Target: density of BaZrO3 (cubic perovskite) equal to 5.98 g/cm³, tolerance 0.01 g/cm³. Variable: biaxial strain in the (110) plane. Method: MACE-MPA-0+D3(BJ). Program: MACE 0.3.16. Runs are available only at the following settings: -1, 0, +1 and +2 %.

Run 1, at 0 %: 6.05 g/cm³. Because stretching a crystal usually lowers its density, and the value obtained so far is too high, the search moves to +2 %. This run gives 5.90 g/cm³. The last two results, joined by a straight line, put the target near +0.9 %. The run is made at +1 %, the closest available setting, and gives 5.98 g/cm³. This meets the target within the tolerance, which concludes the search.